### Selecting a crystal from crystals of space group C2/m by its formation energy

This part of the report searches 8 crystals of space group C2/m for one with a formation energy of −1.514 eV/atom, within 0.090 eV/atom, and the formation energy of each candidate is calculated in turn with PBEsol in GPAW.

From earlier calculations, the mean nearest-neighbour distance is available for every candidate, as shown in the following table.

\begin{tabular}{lr}
\hline
candidate & mean nearest-neighbour distance (Å) \\
\hline
CaMgCdO3 & 2.130 \\
Hf4ZnAu & 2.904 \\
Sc2Si2O7 & 1.721 \\
Al3Ir & 2.609 \\
SiGePb & 2.499 \\
HfSiSn2O8 & 1.907 \\
PtGe3Te2Se2 & 2.712 \\
Ta3W4 & 2.756 \\
\hline
\end{tabular}

The choice of candidates was guided by earlier results for crystals of space group C2/m, which show that those with a larger mean nearest-neighbour distance mostly have a higher formation energy as well.

The first calculation was done for Sc2Si2O7, and the result is −3.206 eV/atom. As this is too low, a crystal with a larger mean nearest-neighbour distance was needed, so CaMgCdO3 (mean nearest-neighbour distance of 2.130 Å) came next and gave −2.172 eV/atom. From a linear estimate based on the last two results, the target lies at a mean nearest-neighbour distance of about 2.390 Å. I therefore chose SiGePb, the nearest remaining candidate with 2.499 Å, which gives 0.240 eV/atom. Over three runs, no crystal with the desired properties turned up. According to the guiding rule and the values computed along the way, the mean nearest-neighbour distance of the wanted crystal ought to lie between 2.130 Å and 2.499 Å, but none of the remaining candidates does. The nearest value we reached was CaMgCdO3's, at −2.172 eV/atom.